## Searching crystals that contain nickel for a wanted density

The goal is to find, among 11 crystals that contain nickel, one with a density of 5.792 g/cm³ to within 0.200 g/cm³. We compute the density candidate by candidate, using SevenNet-l3i5 in SevenNet 0.13.0. The table gives the mean atomic mass for all the candidates, known beforehand.

| candidate | structure | mean atomic mass (u) |
|---|---|---|
| CoNi2Pd | P2/m | 71 |
| Mg3NiSi2O8 | Pmc2_1 | 23 |
| FeNiW6 | Pm-3 | 152 |
| CoNi2Cu2 | R3m | 61 |
| HfVNi2 | P4/mmm | 87 |
| CoNiPd2 | Pmm2 | 83 |
| ZrHfCo2Ni2Si4 | C2/m | 62 |
| Ni3Pd | Pmmn | 71 |
| CoNiCuPd | Pmm2 | 72 |
| Ni2Si | Pnma | 48 |
| ZrHfCoNi3Si4 | P2 | 62 |

Earlier results for crystals that contain nickel show that those with a higher mean atomic mass mostly have a higher density, so we use that to choose.

First up is CoNiCuPd, at 9.755 g/cm³.

The value is too high. A crystal with a lower mean atomic mass is taken next, Mg3NiSi2O8 (23 u), and gives 3.534 g/cm³.

If the change between the last two results were linear, the target would sit at a mean atomic mass of about 41 u. Among those left, Ni2Si is closest at 48 u. It gives 7.334 g/cm³.

Between 23 u and 48 u: that's the mean atomic mass the wanted crystal should have, judging by the results and the rule we followed. Unfortunately, none of the untried candidates has a mean atomic mass in that interval, so there's nothing left to pick. Of the three runs we made, the one that got nearest was for Ni2Si, at 7.334 g/cm³.